In this example we had 14 films with (100) faces and wanted to find one with a work function of 2.92 eV, within 0.05 eV. We calculated the work function with PBE in VASP, one candidate at a time.

We began by looking up the mean nearest-neighbour distance of each candidate, which earlier calculations had already provided. These values are collected here.

| candidate | crystal structure | film | mean nearest-neighbour distance (Å) |
|---|---|---|---|
| NbWSi4(100) | C2/m | 8.0 Å | 2.5660 |
| CoNiSi4(100) | Pmmn | 5.7 Å | 2.3141 |
| TiCu(100) | P4/nmm | 6.3 Å | 2.5623 |
| CaAg(100) | Cmcm | 8.2 Å | 2.9869 |
| TaAs2(100) | C2/m | 12.3 Å | 2.6291 |
| Al4CuPt(100) | I422 | 12.3 Å | 2.5311 |
| MgCu2O3(100) | Pmmn | 6.1 Å | 1.9020 |
| Ag(100) | C2/m | 8.8 Å | 2.8608 |
| Cu3Sn(100) | Pmmn | 8.7 Å | 2.6390 |
| TaIrSi2(100) | Pmn2_1 | 10.3 Å | 2.4792 |
| CoPdAs(100) | Pnma | 13.0 Å | 2.3851 |
| LaCo2SiGe(100) | I4mm | 4.0 Å | 2.3730 |
| ScAg2(100) | I4/mmm | 8.9 Å | 2.8861 |
| KAg3Se2(100) | C2/m | 15.1 Å | 2.7958 |

Our choice was guided by earlier results for films with (100) faces. In those, a larger mean nearest-neighbour distance had mostly come with a smaller work function.

The first candidate was LaCo2SiGe(100), and its work function came out as 3.82 eV.

We were above the target. Following the rule of thumb, we tried Ag(100), whose mean nearest-neighbour distance of 2.8608 Å is larger. The result was 4.17 eV.

The result for Ag(100) moved away from the target, against the rule of thumb. So the mean nearest-neighbour distance was not all that mattered. We continued the search. We were above the target. Following the rule of thumb, we tried CaAg(100), whose mean nearest-neighbour distance of 2.9869 Å is larger. The result was 2.91 eV.

This crystal met the target of 2.92 eV within the tolerance, so we stopped.